### Which of the point defects in crystals that contain scandium has the wanted defect formation energy

The question was which of these 15 point defects in crystals that contain scandium has a defect formation energy of 3.467 eV, give or take 0.400 eV. I ran the candidates one by one with PBE in VASP 6.6.1.

Here is the outward shift of the neighbours of each candidate from earlier calculations.

| candidate | crystal structure | defect | mean outward shift of neighbours (Å) |
|---|---|---|---|
| ScSb | rock salt | Sc vacancy, cell of 31 atoms | -0.043 |
| Sc2AlInO6 | R3 | In vacancy, cell of 39 atoms | 0.164 |
| Sc4InN5 | C2/m | Sc vacancy (site 1 of 2), cell of 29 atoms | 0.157 |
| SrSc2HfGe2 | I4mm | Sc-on-Sr antisite, cell of 30 atoms | -0.221 |
| ScAlN2 | C2/m | Al-on-Sc antisite, +1% biaxial strain in the (11-20) plane, cell of 36 atoms | -0.085 |
| ScNbH2 | Pmmm | Nb vacancy, cell of 31 atoms | -0.125 |
| ScAl2N3 | P-3m1 | Al-on-Sc antisite, cell of 36 atoms | -0.063 |
| Sc4Te3Se3 | – | Se-on-Te antisite (3-fold site), sheet, cell of 20 atoms | -0.049 |
| Sc2Al3InN6 | Amm2 | N vacancy (site 5 of 6), cell of 23 atoms | 0.003 |
| ScGaN2 | R-3m | Ga-on-Sc antisite, cell of 28 atoms | -0.047 |
| Sc6GaIn2N9 | P-31m | N vacancy (site 2 of 3), cell of 35 atoms | 0.104 |
| Sc6AlInN8 | Pmmm | Sc vacancy (site 1 of 3), cell of 31 atoms | 0.154 |
| ScAlGa2O6 | R3 | Al-on-Sc antisite, cell of 40 atoms | -0.128 |
| ScAlSb2 | R3m | Al vacancy, cell of 27 atoms | -0.103 |
| Sc2AlN3 | Immm | Al-on-Sc antisite, cell of 30 atoms | -0.075 |

Earlier results for point defects in crystals that contain scandium show that those with a larger outward shift of the neighbours mostly have a higher defect formation energy. I used that to pick the next candidate.

The first candidate was the Sc vacancy in Sc4InN5. Its defect formation energy came out at 8.886 eV.

The result was above the target. So I went to a smaller outward shift of the neighbours and chose the Al-on-Sc antisite in ScAl2N3 (-0.063 Å). That gave 0.545 eV.

Drawing a straight line through the last two points gives an outward shift of the neighbours of roughly 0.014 Å. The N vacancy in Sc2Al3InN6, at 0.003 Å, is the nearest one left. It gave 2.522 eV.

That falls short. A crystal with a larger outward shift of the neighbours should help, so I ran the N vacancy in Sc6GaIn2N9, whose outward shift of the neighbours is 0.104 Å. It gave 3.692 eV.

This one fits, so I stopped here.